We look for the pressure that brings the minimum direct gap of LiCuS (half-Heusler) to 1.21 eV, to within 0.03 eV, calculating with PBEsol in FLEUR. Calculations were possible only at 0, 4, 8 and 12 GPa.

Starting with 0 GPa, we get 0.93 eV. With the first run at an extreme setting and its value too low, every remaining setting lies on one side of it. Of these, we take 8 GPa next, and it gives 1.27 eV. Since the results at 0 GPa and 8 GPa bracket the target, the next run is at 4 GPa, in between. The result is 1.11 eV. The settings 4 GPa and 8 GPa are neighbours, and the target of 1.21 eV lies between their results, yet neither result falls within the tolerance. The closer of the two is 8 GPa, with 1.27 eV. A straight line between the two results reaches 1.21 eV at about 6.5 GPa.